### Candidates for a given band gap among crystals that contain tellurium

It is to be found which of 13 crystals that contain tellurium reaches a band gap of 2.9 eV to within 0.1 eV. For this, HSE06 calculations in the unnamed code are run on one candidate at a time.

The formation energy of each candidate, as known from earlier calculations, is listed in the following table.

| candidate | formation energy (eV/atom) |
|---|---|
| GeSn2Te4 (C2/m) | -0.128 |
| Zn2HgTe3 (I2_12_12_1) | -0.352 |
| MgZnTe2 (I-42d) | -0.820 |
| Sr5TeSe4 (I4/m) | -2.185 |
| Cd4HgTe4Se (Imm2) | -0.548 |
| Al2Ag2TeSe3 (C2) | -0.692 |
| La4TeSO4 (Cmmm) | -3.196 |
| In2GeTe (I-42d) | -0.221 |
| MnCd4Te4Se (R3m) | -0.647 |
| AlGa2Cd3Bi3Te3 (Cm) | -0.300 |
| Ag2SiTe3 (Cmc2_1) | -0.165 |
| CuGeAsTe (R3m) | -0.085 |
| MgAg2GeTe4 (I-42m) | -0.368 |

The selection is guided by a trend seen in earlier results for crystals that contain tellurium: where the formation energy is higher, the band gap is mostly smaller. A first calculation was made for Zn2HgTe3, giving 0.4 eV. To bring the result up, a candidate with a lower formation energy is needed. The next calculation is for Sr5TeSe4, with a formation energy of -2.185 eV/atom, and gives 2.9 eV. This is the crystal that was looked for, and no further candidates are examined. In total, two runs were required.